**Dependence of the mean nearest-neighbour distance of InSb (zinc blende) on the thickness of a film with (110) faces**

The aim is to find the thickness of a film with (110) faces at which the mean nearest-neighbour distance of InSb (zinc blende) reaches 2.840 Å, within 0.001 Å. Calculations with MACE-MPA-0 in MACE are used to answer this. Calculations are available only at the settings 7, 9.4, 11.7 and 14.1 Å.

Starting at 14.1 Å, the calculation produces 2.845 Å. First run: extreme setting, value too high. Only the settings on one side remain, so 9.4 Å comes next. Result: 2.840 Å. This is close enough to the target of 2.840 Å, and the search stops.